## On locating a prescribed minimum direct gap among crystals that contain magnesium

The following question is considered: which of 12 crystals that contain magnesium has a minimum direct gap of 1.14 eV, within 0.10 eV? The minimum direct gap is obtained with PBEsol in GPAW 26.7.0, one candidate after another. The structures used here had previously been relaxed with r2SCAN.

The candidates are listed below together with their mean atomic mass, which is already known.

```
candidate,structure,mean atomic mass (u)
MgHF,P4/nmm,14.77
MgS,wurtzite,28.18
MgSiO3,C2/c,20.08
Y2Mg3Bi4,P-43m,120.74
MgTiO3,R3c,24.03
MgH2,rutile,8.77
MgGeO3,Cmcm,28.99
Mg2Zn3O5,Imm2,32.47
BaMgTe2O7,Ama2,48.08
MgCdC2S6,R-3,35.31
MgCd2Se3,Cc,81.01
MgS,NiAs type,28.18
```

The choice is guided by a trend seen in earlier results for crystals that contain magnesium: among them, a higher mean atomic mass mostly goes with a smaller minimum direct gap.

For the first candidate, BaMgTe2O7, the calculation gives 2.18 eV. Since the value exceeds the target, a candidate with a higher mean atomic mass is chosen, namely MgCd2Se3 (81.01 u). The calculation yields 1.08 eV. This crystal is therefore the one that was sought, and the search ends.